**Crystals of three elements: search for a given Sommerfeld coefficient**

We searched 10 crystals of three elements for one with a Sommerfeld coefficient of 5.0 mJ/(K²·mol of atoms) (within 0.2 mJ/(K²·mol of atoms)). Candidates were calculated one after another with PBEsol+DMFT in w2dynamics 1.1.5 on the bands of Quantum ESPRESSO 7.5. Before these calculations, all structures had already been relaxed with rVV10. DMFT describes the paramagnet at 600 K. Each candidate's quasiparticle mass enhancement had been calculated earlier. These values are given below.

```json
[
  {"candidate": "HfVS4", "structure": "P-3m1", "mass enhancement": 1.8},
  {"candidate": "Ga2CuS4", "structure": "P-3m1", "mass enhancement": 1.1},
  {"candidate": "VSnS4", "structure": "P-3m1", "mass enhancement": 1.9},
  {"candidate": "VPt2S6", "structure": "C2/m", "mass enhancement": 2.0},
  {"candidate": "NbPt2S6", "structure": "C2/m", "mass enhancement": 1.3},
  {"candidate": "CrCo2S4", "structure": "P-42m", "mass enhancement": 1.7},
  {"candidate": "HfVSe4", "structure": "P-3m1", "mass enhancement": 2.0},
  {"candidate": "Ti3Te5Se", "structure": "R3", "mass enhancement": 1.2},
  {"candidate": "TiVS4", "structure": "P-3m1", "mass enhancement": 1.6},
  {"candidate": "ZrVS4", "structure": "P-3m1", "mass enhancement": 1.8}
]
```

Among crystals of three elements, a larger quasiparticle mass enhancement had mostly gone with a larger Sommerfeld coefficient in earlier results, and we chose candidates accordingly.

A first calculation for Ga2CuS4 gave 0.9 mJ/(K²·mol of atoms).

Too low. The next candidate, HfVS4, had a larger quasiparticle mass enhancement of 1.8 and came out at 5.6 mJ/(K²·mol of atoms).

The last two results, on a straight line, pointed to a quasiparticle mass enhancement of about 1.7. Among those left, CrCo2S4 (1.7) was nearest. Its result was 4.9 mJ/(K²·mol of atoms).

The result was within the tolerance, and the search ended with this crystal.